## Finding a crystal with a set longitudinal speed of sound among crystals of space group C2/m that contain oxygen

Candidates: 14 crystals of space group C2/m that contain oxygen. Target longitudinal speed of sound: 5.7 km/s, within 0.1 km/s. Method: MACE-MPA-0 in MACE 0.3.16, one candidate at a time.

Earlier calculations supply the mean nearest-neighbour distance for each candidate. The table below gives them.

| candidate | mean nearest-neighbour distance (Å) |
|---|---|
| Sr2HfRuO6 | 2.132 |
| Zr3GeO8 | 2.006 |
| Al2GaAg3O6 | 1.999 |
| Al2Ga2SnO8 | 1.859 |
| LaY5Nb2O14 | 2.118 |
| Al4GeO8 | 1.814 |
| AlIn2Cu3O6 | 1.928 |
| NaZr2BiO6 | 2.092 |
| Ba2RuPbO6 | 2.229 |
| Ti2TaNbO8 | 2.011 |
| Cs2CuAgO2 | 2.279 |
| Cd2Sn3O8 | 2.110 |
| HfTi2SiO8 | 1.878 |
| Ba2TiRuO6 | 2.152 |

The choice is guided by earlier results for crystals of space group C2/m that contain oxygen. There, a larger mean nearest-neighbour distance usually means a lower longitudinal speed of sound. The search starts with Al2Ga2SnO8. The result is 7.2 km/s. The result is too high. Next is Al2GaAg3O6, with a larger mean nearest-neighbour distance (1.999 Å). It gives 6.1 km/s. The linear estimate calls for a mean nearest-neighbour distance near 2.050 Å. The closest remaining candidate is Ti2TaNbO8, with 2.011 Å. The result is 7.1 km/s. Against expectation, Ti2TaNbO8 moved the result away from the target. The mean nearest-neighbour distance does not explain everything. Since the last result was too high, a candidate with a larger mean nearest-neighbour distance was taken. For Sr2HfRuO6 (2.132 Å), 5.8 km/s was obtained. This crystal meets the target of 5.7 km/s. The search stops.